We search for the share of Mg replaced by Zn that brings the Grüneisen parameter of MgO (rock salt) to 2.08 within 0.05, using PET-OMAD-S in UPET. The setup permits calculations at 0, 25, 50, 75 and 100 % and at no other settings.

A first calculation at 100 % returns 2.60.

The search opens at the extreme end of the range, and the result there is too high. That leaves settings on one side only. We run 75 % next and obtain 2.37.

From the last two runs, a linear estimate gives about 43 %. The closest setting is 50 %, and it gives 2.09.

That result meets the tolerance, and the search ends after three runs.